Our aim was to locate the strain along [11-20] under uniaxial stress at which WMo3Te8 (P-6m2) has a volume per atom of 26.297 Å³, allowing a deviation of 0.020 Å³, and we did this through a series of rVV10 calculations in the unnamed plane-wave code. The set of settings we were able to run comprises -3, -2, -1 and 0 % and nothing else.

We began at 0 % and obtained 26.599 Å³. Since stretching a crystal usually gives it more volume, and the value found so far was too high, the search shifted to −1 %, where the result was 26.447 Å³. A linear estimate from the latest two points places the target at roughly −2.0 %, and the run at the nearest setting, −2 %, returned 26.296 Å³. This lies within the tolerance, so the search ended here after three runs.